The goal is a band gap of 3.75 eV, within 0.03 eV, for BN (P6_3/mmc). The setting to adjust is the biaxial strain in the (0001) plane, and each run uses SCAN in GPAW. Structures were not relaxed with the method used here but earlier, with rev-vdW-DF2. You may choose from -3, -1.5, 0, +1.5 and +3 %, and no other settings are possible.

The search begins at 0 %, which gives 4.00 eV. This is too high, and a single run does not show which way to go, so a second run is made at -1.5 %. It gives 4.13 eV. The last two runs, joined by a straight line, point to about +2.9 %. At +3 %, the nearest setting available, the result is 3.74 eV. That is close enough to 3.75 eV to lie within the tolerance, so the search stops after three runs.